The aim is to find, by calculation with PBE in VASP 6.6.1, the share of Sn replaced by Ta for which the density of GeSn3O8 (I-42m) equals 7.7 g/cm³ within 0.1 g/cm³. Calculations are available at 0, 33.3, 66.7 and 100 % and at no other settings.

Starting at 66.7 % gives a value of 8.1 g/cm³.
With only one value, and that one above the target, the direction of the next step is not yet known. A run at 0 % is therefore added, giving 6.8 g/cm³.
The linear estimate from the last two runs is about 46 %, and the nearest available setting, 33.3 %, yields 7.7 g/cm³.
This lies within the tolerance of the target, and the search ends after three runs.